## Finding the strain along [001] under uniaxial stress that gives Ca4As2O (I4/mmm) the wanted band gap

For Ca4As2O (I4/mmm), we search for the strain along [001] under uniaxial stress that gives a band gap of 1.073 eV, within 0.010 eV. Each run uses PBEsol in FLEUR. We pick the answer from -1, 0, +1 and +2 %, because those are the only settings we can run.

The first run, at +2 %, gives 1.158 eV. We begin at the edge of the range and get a value that is too high. This leaves one direction open, so we continue with +1 % and obtain 1.147 eV. The last step goes the right way but not far enough, so we continue to 0 %. It gives 1.105 eV. From the last two runs, a linear estimate gives about −0.8 %. The nearest setting we can use is −1 %, and it gives 1.038 eV. Between −1 % and 0 % there is no further setting to try, and neither result falls within the tolerance of the target. The best we have is 0 %, which gives 1.105 eV. Interpolating linearly, 1.073 eV would lie at about −0.5 %.